The work function of 8 films that contain copper is calculated one candidate at a time, with PBEsol in the unnamed code, until one reaches 4.60 eV within 0.04 eV.

Values of the mean nearest-neighbour distance, taken from earlier calculations, are listed for all candidates.

```
candidate        crystal structure                    film  mean nearest-neighbour distance (Å)
CuGe2As3(010)                   Cc                  11.9 Å                                 2.35
CuSiAsS(11-20)                 R3m                   5.6 Å                                 2.21
Zr2Cu(001)                  I4/mmm                  16.6 Å                                 2.80
CoCu3Ag(100)                     –  7 Å, Ag at the surface                                 2.46
CoCuGe2(100)                Pmn2_1                   8.7 Å                                 2.32
Cs2NbCuSe4(100)               Fddd                   7.1 Å                                 2.65
ZnCuAgPt(110)                    –  9 Å, Ag at the surface                                 2.59
Al3Cu(010)                    C2/m                   9.8 Å                                 2.59
```

Earlier results for films that contain copper show that a larger mean nearest-neighbour distance mostly goes with a smaller work function. This guides the choice of candidates. The first candidate is Al3Cu(010), with a work function of 4.17 eV. The value lies below the target, so CoCu3Ag(100) is chosen for its smaller mean nearest-neighbour distance, 2.46 Å. It yields 4.60 eV. The result is within the tolerance. This crystal is the one sought, found after two runs.